Question: at which biaxial strain in the (0001) plane does the volume per atom of Co4Si3Ge (R3) reach 11.158 Å³, within 0.020 Å³? Calculations with r2SCAN in GPAW answer it. Runs are possible only at -1.5, -0.75, 0, +0.75 and +1.5 %.

A run at −0.75 % opens the search with 10.864 Å³. The value so far is too low. Since stretching a crystal usually gives it more volume, the next run uses 0 %. It gives 10.962 Å³. A linear estimate places the target at about +1.50 %. Since +1.5 % is the nearest available setting, the next run uses it and gives 11.170 Å³. With this result inside the tolerance, the search ends. It takes three runs in all.